To find out which pressure gives Zn4SiGeSn2O12 (R3) a density of 6.546 g/cm³, within 0.010 g/cm³, we carry out a series of rigid-ion Morse calculations in LAMMPS. Calculations are available only at the following settings: 0, 2.5, 5 and 10 GPa.

We begin at 10 GPa and obtain 6.828 g/cm³. The value so far is too high. Since pressure raises the density, the next setting to try is 5 GPa, which gives 6.695 g/cm³. A linear estimate from the last two points puts the target near -0.6 GPa, so we run at 0 GPa, the closest setting, and obtain 6.548 g/cm³. That is close enough to the target of 6.546 g/cm³, and the search stops.